Search of crystals that contain selenium for a given band gap

Among 12 crystals that contain selenium, one with a band gap of 0.62 eV, within 0.07 eV, is sought. Candidates are calculated one at a time with PBEsol in VASP 6.6.1. Earlier calculations provide the formation energy of every candidate, listed below.

| candidate | formation energy (eV/atom) |
|---|---|
| La4SeS3O4 (Cm) | −2.7118 |
| CrCdTeSe (R3m) | −0.1042 |
| Mg4CdSe3S2 (I-4m2) | −1.1533 |
| ZnHgPbSe3 (P3m1) | −0.3254 |
| InAgSe2 (P3m1) | −0.2954 |
| ZnPb6Se7 (R-3m) | −0.4969 |
| Mg3Te2Se (C2/m) | −0.9467 |
| CsRbTeSe4 (Cm) | −0.6310 |
| La4Se3SO2 (Pmc2_1) | −2.6240 |
| Cd4TeSeS2 (I-42m) | −0.5220 |
| Bi4Te2Se (R-3m) | −0.2079 |
| ZnAl2Se4 (spinel) | −0.8075 |

In earlier results for crystals that contain selenium, the band gap is mostly smaller where the formation energy is higher. Candidates are chosen accordingly.

The search starts with InAgSe2, whose band gap comes out as 0.00 eV.

The result is too low, so Mg4CdSe3S2 follows, with a lower formation energy of −1.1533 eV/atom. It yields 1.98 eV.

A linear estimate from the last two results places the target near a formation energy of −0.5640 eV/atom. The closest remaining candidate is Cd4TeSeS2, at −0.5220 eV/atom, giving 0.58 eV.

This crystal meets the target 0.62 eV within the tolerance and ends the search after three runs.